The question was which of 14 crystals that contain tungsten would give an effective electron mass of 1.031 mₑ, with a tolerance of 0.090 mₑ. Candidates were calculated one after the other with PBE in VASP. Before the search began, we collected the band gap of each candidate from earlier calculations, as shown in the table.

```
candidate          band gap (eV)
WSiGeS6 (P2)                 0.4
Na2ZrWCl6 (P-3m1)            0.4
MgCdWMoO8 (P2)               2.6
TiCu2WO6 (R3)                0.5
KLaMgWO6 (F-43m)             2.6
MgZn2WO6 (I4/m)              1.6
Al5InWO12 (P1)               2.9
K2TiWO6 (R3m)                2.2
W2MoTeO12 (P1)               0.8
WPb2O5 (Pnma)                1.7
InAgW2O8 (I-4)               0.8
Li2AlInW4O16 (C2)            2.9
K2WO4 (spinel)               4.8
Ag6WSiO8 (R3)                0.7
```

Previous results for crystals that contain tungsten pointed to a larger effective electron mass in those with a larger band gap, and this served as the guide for the search.

Ag6WSiO8 was taken first, and its effective electron mass came out at 0.539 mₑ.

That was too low, so a crystal with a larger band gap came next: MgZn2WO6, whose band gap was 1.6 eV. It gave 0.312 mₑ.

Against expectation from the rule of thumb, the value for MgZn2WO6 moved away from the target, so other factors besides band gap played a part. The search was continued. Since the value was too low, the next candidate had a larger band gap. This was MgCdWMoO8, with a band gap of 2.6 eV, and it gave 2.034 mₑ.

The last two results, joined by a straight line, suggested a band gap of about 2.0 eV. The next run was therefore for K2TiWO6, at 2.2 eV, and gave 1.080 mₑ.

That result matched 1.031 mₑ within the tolerance, so the search stopped after four runs.